Shear modulus across a set of crystals of space group Pm-3m

The aim is to find, among 9 crystals of space group Pm-3m, one with a shear modulus of 24.3 GPa within 5.0 GPa. Candidates are calculated one after the other with SevenNet-l3i5 in SevenNet. The table below lists the mean nearest-neighbour distance of each candidate from earlier calculations.

| candidate | mean nearest-neighbour distance (Å) |
|---|---|
| Ca3SnO | 2.6259 |
| ZrHf3C4 | 2.3344 |
| La3YO | 2.8169 |
| ZrHf3N4 | 2.2774 |
| Sr3SnO | 2.8059 |
| Mg3SnO | 2.3398 |
| Zr3HfC4 | 2.3529 |
| Mg3CdO4 | 2.2238 |
| YTi3N | 2.3540 |

Since earlier results for crystals of space group Pm-3m mostly pair a larger mean nearest-neighbour distance with a lower shear modulus, the candidates are chosen accordingly.

For the first candidate, Ca3SnO, the shear modulus comes out as 32.1 GPa. Above the target, the search moves to a larger mean nearest-neighbour distance and takes Sr3SnO (2.8059 Å). This gives 19.4 GPa. This crystal meets the target of 24.3 GPa within the tolerance, and the search stops.